Using VASP 6.6.1 with PBE, runs at several values of the biaxial strain in the (001) plane are made until the mean nearest-neighbour distance of LaTaO4 (Cmc2_1) is within 0.0010 Å of 2.0251 Å. Runs are available only at the following settings: -3.6, -2.4, -1.2 and 0 %.

The search starts at 0 %, which gives 2.0398 Å. At this point the value is too high. We know that stretching a crystal usually moves its atoms apart. Following that, the next choice is −1.2 %, and the result is 2.0323 Å. A straight line through the last two runs reaches the target at about −2.4 %. The nearest available setting is −2.4 %, which gives 2.0250 Å. This is close enough to 2.0251 Å, so no further runs are needed.